We search 10 crystals with the rock-salt structure for one with a lattice parameter a of 4.3150 Å, within 0.1000 Å. Each candidate is calculated in turn with r2SCAN in GPAW.

Below, each candidate is shown with its mean atomic mass, which is known beforehand.

| candidate | mean atomic mass (u) |
|---|---|
| LaBi | 173.9 |
| AgBr | 93.9 |
| HfB | 94.7 |
| LiH | 4.0 |
| FeO | 35.9 |
| CsF | 76.0 |
| ZrS | 61.6 |
| SnP | 74.8 |
| KI | 83.0 |
| VCl | 43.2 |

Among crystals with the rock-salt structure, a higher mean atomic mass has in earlier results mostly gone with a larger lattice parameter a, and we use this to pick the next candidate. We start with AgBr, which gives 5.7916 Å. The result is above the target. Next is VCl, with a lower mean atomic mass of 43.2 u, which gives 5.3502 Å. Since the value is too high, we move to LiH, which has a lower mean atomic mass (4.0 u). The result is 4.0306 Å. Too low, so we pick a higher mean atomic mass. For FeO, with 35.9 u, we get 4.2763 Å. So this is the crystal that matches the target of 4.3150 Å, and the search ends.